## Finding the share of Sn replaced by C that gives Si3Sn (P-4m2) a chosen mean nearest-neighbour distance

The question here is at which share of Sn replaced by C the mean nearest-neighbour distance of Si3Sn (P-4m2) reaches 2.41 Å, within 0.02 Å. We answer it with LDA calculations in the unnamed plane-wave code. The available settings are limited to 0, 25, 50, 75 and 100 %.

The first run, at 100 %, gives 2.04 Å. The first run already used a setting at one end of the range, and its result came out too low. That leaves only the settings on one side, so the next run uses 75 %, which gives 2.07 Å. That moved toward the target without reaching it. The next run is further on, at 25 %, and gives 2.26 Å.

We are heading in the right direction, just not far enough yet. At 0 % the result is 2.42 Å. This is close enough to the target, and no further runs are needed. To hit 2.41 Å exactly, interpolation between the runs suggests a setting of about 1.6 %.

To close this part, the table below shows each of the runs in turn, in the order they were made.

```
share replaced (%)  mean nearest-neighbour distance (Å)
100                                                2.04
75                                                 2.07
25                                                 2.26
0                                                  2.42
```